Finding the strain along [001] under uniaxial stress that gives Na2SrGeS4 (I-42m) a chosen uniaxial stress

For Na2SrGeS4 (I-42m), the aim is a uniaxial stress of 0.683 GPa, within 0.200 GPa. The strain along [001] under uniaxial stress is varied, and each setting is calculated with r2SCAN in GPAW 26.7.0. No settings other than -3, -1.5, +1.5 and +3 % can be run.

At −3 %, the first calculation gives −1.729 GPa. The value so far is too low. It is known that more stretching needs more tensile stress. The next run therefore uses +1.5 %, which gives 0.714 GPa. The target of 0.683 GPa is thus met within the tolerance. The search ends after two runs. An interpolation between the runs places the exact value of 0.683 GPa near +1.44 %.